# Finding a target surface energy among films that contain tin

The question is which of these 11 films that contain tin has a surface energy of 0.51 J/m², within 0.06 J/m². The surface energy is calculated with r2SCAN in VASP 6.6.1, one candidate at a time.

For each candidate, the mean nearest-neighbour distance from earlier calculations is as follows.

```
candidate         crystal structure    film  mean nearest-neighbour distance (Å)
LiPd2Sn(110)                Heusler   6.6 Å                                 2.63
SnPbTeSe(100)                P4/nmm   4.4 Å                                 2.89
Si2Ge2SnC(11-20)               P3m1   3.8 Å                                 2.11
CuAgSn(001)                  I4/mmm  18.9 Å                                 2.71
Cu2PdSn(010)                 P2_1/m   8.8 Å                                 2.63
GeSn2N4(010)                 P2_1/m   8.3 Å                                 1.90
Ca2GeSn(010)                   Amm2   7.0 Å                                 2.88
PtSn(10-10)               NiAs type   3.6 Å                                 2.65
AuSn(110)                 CsCl type   7.4 Å                                 2.99
TiRu2Sn(110)                Heusler   4.4 Å                                 2.50
Sn4PbTe4Se(100)              I4/mmm   4.4 Å                                 2.93
```

In earlier results for films that contain tin, the mean nearest-neighbour distance and the surface energy mostly move in opposite directions. A larger mean nearest-neighbour distance therefore points to a lower surface energy, and that guides the choice.

The search begins with AuSn(110), which gives 0.40 J/m². The last result lies below the target. Going to a smaller mean nearest-neighbour distance, the choice is Sn4PbTe4Se(100) with 2.93 Å, giving 0.18 J/m². Sn4PbTe4Se(100) broke the rule of thumb and moved the result away from the target, so more than the mean nearest-neighbour distance is involved. The search continues. To bring the value up, the next candidate has a smaller mean nearest-neighbour distance: CuAgSn(001) (2.71 Å). The result is 0.51 J/m². That result is within the tolerance of the target, so this is the crystal the search was after.